Calculations with PET-OMat-S in UPET are run on one candidate at a time to find which of 14 crystals of space group P-6m2 that contain nitrogen has a Young's modulus of 270 GPa, within 20 GPa. The table below shows the volume per atom of every candidate, as known from earlier calculations.

| candidate | volume per atom (Å³) |
|---|---|
| Ta2WCN2 | 10.9 |
| NbCrN2 | 9.7 |
| MgTiIn2N4 | 13.6 |
| Zr2Hf2CN3 | 12.7 |
| Ta2Nb2CrN5 | 10.6 |
| TaCrN2 | 9.7 |
| Ta2Nb3N5 | 11.0 |
| W5MoN6 | 10.3 |
| YAlN2 | 14.2 |
| TaNb4N5 | 11.1 |
| ZrNb4C2N3 | 11.7 |
| Y2Mn2N3Cl3 | 18.1 |
| W5Mo2N7 | 10.3 |
| TaNb2VN4 | 10.5 |

Among crystals of space group P-6m2 that contain nitrogen, earlier results indicate that a larger volume per atom mostly goes with a lower Young's modulus, so the search was steered by the volume per atom of each candidate.

Calculating MgTiIn2N4 first yields a Young's modulus of 125 GPa.

The value falls short, so TaNb4N5 is calculated next, as its volume per atom of 11.1 Å³ is smaller. This gives 528 GPa.

From a straight line through the previous two points, the target should correspond to a volume per atom of about 12.7 Å³. The candidate nearest to this is Zr2Hf2CN3, with 12.7 Å³, which gives 283 GPa.

That result matches the target of 270 GPa, so this crystal is the one that was sought.